### A crystal with the wanted maximum zone-centre phonon frequency without LO shift among crystals that contain molybdenum

This search covers 12 crystals that contain molybdenum. The aim is a maximum zone-centre phonon frequency without LO shift of 974.88 cm⁻¹, within 30.00 cm⁻¹, calculated with PET-MAD-S 1.6 in UPET, one crystal after another. The table lists the mean nearest-neighbour distance of every candidate, taken from earlier calculations.

| candidate | structure | mean nearest-neighbour distance (Å) |
|---|---|---|
| TiMo3 | P4/mmm | 2.7269 |
| NbMoN2 | Cm | 2.1804 |
| ReMoO6 | P4mm | 1.8157 |
| NbMo3N4 | P-3m1 | 2.1825 |
| HfMoSiC | R3m | 2.2891 |
| HfTi2MoN4 | P3m1 | 2.1374 |
| WMo3N4 | P6_3mc | 2.1603 |
| NbMoCN | Pmm2 | 2.2016 |
| MoN | WC type | 2.1818 |
| InMo3 | Fm-3m | 2.7902 |
| MoTeO6 | P4mm | 1.8505 |
| Zr3Mo3Bi2 | R32 | 2.7661 |

For crystals that contain molybdenum, earlier results link a larger mean nearest-neighbour distance to a lower maximum zone-centre phonon frequency without LO shift in most cases. That guides which candidate comes next.

Starting candidate MoN. Result: 391.82 cm⁻¹.

We need a higher value and turn to MoTeO6, with a smaller mean nearest-neighbour distance of 1.8505 Å. It returns 972.13 cm⁻¹.

That matches 974.88 cm⁻¹, and the search ends with this crystal after two runs.